We looked for the pressure at which the band gap of Zn3P2 (Ia-3) comes to 0.404 eV, give or take 0.010 eV. All runs were done with r2SCAN in VASP. Runs exist for 0, 5, 10, 15 and 20 GPa and for no other settings.

A first calculation at 0 GPa comes out at 0.629 eV. An extreme setting was tried first. The value there is too high. Only one direction is left open. Setting 5 GPa is run next. It yields 0.537 eV. Drawing a straight line through the last two results puts the target near 12.2 GPa. The nearest setting we can use is 10 GPa, with a result of 0.469 eV. From the last two runs, a linear estimate gives roughly 14.8 GPa. The next run is at 15 GPa, the nearest available, and gives 0.411 eV. That result is within the tolerance, which ends the search.